### The effective electron mass as a criterion for choosing among crystals that contain aluminium

There are 9 crystals that contain aluminium to choose from. We look for one with an effective electron mass of 0.042 mₑ, within 0.010 mₑ, calculating one candidate at a time with PBE in CP2K.

Earlier calculations give the band gap of every candidate. These values are collected in the following table.

```
candidate          band gap (eV)
AlCuS2 (I-42d)               1.6
ScAlIn2N4 (I-42m)            1.6
Al2SiGeO7 (Cm)               3.4
ScAl5WO12 (P1)               3.0
LaYAl2O6 (P-3m1)             3.4
Li2Al2TeSe3 (C2)             2.6
LuScAl2O6 (P-3m1)            3.8
Al2Ga6As7P (Cm)              0.5
YAlInN3 (P2_1)               2.0
```

Earlier work on crystals that contain aluminium shows a common tendency. Those with the larger band gap mostly also have the larger effective electron mass. The next candidate is chosen with this in mind.

For LaYAl2O6, the first candidate, the calculation yields 0.400 mₑ. The result exceeds the target. We therefore turn to ScAl5WO12, whose band gap of 3.0 eV is smaller. Its value is 3.214 mₑ. For ScAl5WO12, the value moved the wrong way. So the band gap does not decide the matter alone. The search proceeds. The next candidate, AlCuS2, has a smaller band gap of 1.6 eV, since the last result was too high. It gives 0.205 mₑ. Too high a result points to a crystal with a smaller band gap. The choice is Al2Ga6As7P, with 0.5 eV. It yields 0.039 mₑ. With this result the target is met within the tolerance. This crystal is the answer, and the search took four runs.